Goal: a band gap of 1.5 eV, within 0.2 eV, among 11 crystals of space group I-42d. The band gap comes from DD-RSH-CAM calculations in VASP, one candidate at a time. Structural relaxation was done beforehand with HSE06. For all candidates the mean atomic mass is known in advance:

```
candidate  mean atomic mass (u)
CuBSe2                    58.07
SrSiAs2                   66.39
AlAgSe2                   73.20
SiO2                      20.03
AlAgS2                    49.74
AgInTe2                  119.47
CdGeP2                    61.75
SnO2                      50.24
CdSiP2                    50.61
Ga2SiS                    49.90
SnS2                      60.94
```

For crystals of space group I-42d, those whose mean atomic mass is higher have mostly had a band gap that is smaller, according to earlier results. That guides which candidate comes next.

First candidate: AlAgS2, with a band gap of 3.7 eV. Since the value is too high, a higher mean atomic mass is needed. SrSiAs2 has 66.39 u and gives 1.4 eV. That matches the target of 1.5 eV, and the search stops after two runs.